Question: which of 13 crystals that contain arsenic reaches an effective hole mass of 1.721 mₑ, within 0.010 mₑ? Candidates are taken one by one and calculated with LDA in CP2K. Before these calculations, the structures had been relaxed with PBEsol.

For each candidate, the band gap is already available from earlier work. The table lists them.

```
candidate     structure  band gap (eV)
Al5InAs3P3           Cm          1.248
Al2InAs3           C222          0.974
Al4In3As4P3         R3m          0.735
Al5In2SbAsP5         Cm          0.842
Al3In3As5P           Cm          0.614
GaAlAs2          Pmc2_1          0.892
Cs3As5O9           P31m          2.918
Al3GaAsP3           R3m          1.359
Al5As4P             I-4          1.522
Al2Ga4SbAs4P         C2          0.493
Al4GaAs5            R3m          1.154
Al3In2As5           R3m          0.578
Ga5As4P             R3m          0.451
```

The choice is guided by a trend seen earlier for crystals that contain arsenic. Those with a larger band gap mostly show a larger effective hole mass.

1. First calculated: GaAlAs2, giving 0.168 mₑ.
2. The value falls short, so the next choice is Cs3As5O9, with a larger band gap of 2.918 eV. It comes out at 1.723 mₑ.

The result is within the tolerance. This is the crystal we were searching for.